Among 9 crystals that contain cadmium, a crystal with a formation energy of −0.5600 eV/atom, within 0.0400 eV/atom, was sought. Candidates were calculated one after another with SevenNet-0 in SevenNet.

Earlier calculations had provided the mean nearest-neighbour distance for every candidate. These values are given in the following table.

\begin{tabular}{lr}
\hline
candidate & mean nearest-neighbour distance (Å) \\
\hline
MnCd2NiS4 (P3m1) & 2.37 \\
Cd2AsCl (P3m1) & 2.65 \\
Cd8Te3Se3S2 (Pmm2) & 2.73 \\
MgCdNF (P3m1) & 2.07 \\
MgZn6CdO8 (Pm) & 2.01 \\
ZnCd4HgS6 (Cm) & 2.50 \\
CaCdH2Cl2O2 (P3m1) & 1.77 \\
ZnCdTe2 (P3m1) & 2.73 \\
ZnCdO2 (P-4m2) & 2.07 \\
\hline
\end{tabular}

In selecting candidates, I relied on the trend found earlier for crystals that contain cadmium: those with a larger mean nearest-neighbour distance mostly showed a higher formation energy.

For the first candidate, ZnCdO2, the calculation gave a formation energy of −1.2282 eV/atom. To bring the value up, the search moved to a larger mean nearest-neighbour distance: ZnCd4HgS6, with 2.50 Å, gave −0.5717 eV/atom. The search therefore ended with this crystal, which came within the tolerance of the target.